### Finding the share of Bi replaced by As that gives BaMg2Bi2 (P-3m1) a chosen lattice parameter c

The aim is to set the share of Bi replaced by As so that BaMg2Bi2 (P-3m1) reaches a lattice parameter c of 7.65 Å, to within 0.03 Å. Calculations with PBEsol in ABINIT 10.8.3 are used for this. The available settings are 0, 25, 50, 75 and 100 %. No others can be run.

At 50 %, the starting point, the value is 7.92 Å. The result lies above the target, and one run gives no direction. So we also run at 75 %, which gives 7.80 Å. Right direction, too small a step. The next run is at 100 %, further on, and gives 7.66 Å. At 100 % the result, 7.66 Å, is on target. We stop here, after three runs.

Here are all the runs from this section, listed in the order they were made.

| share replaced (%) | c (Å) |
|---|---|
| 50 | 7.92 |
| 75 | 7.80 |
| 100 | 7.66 |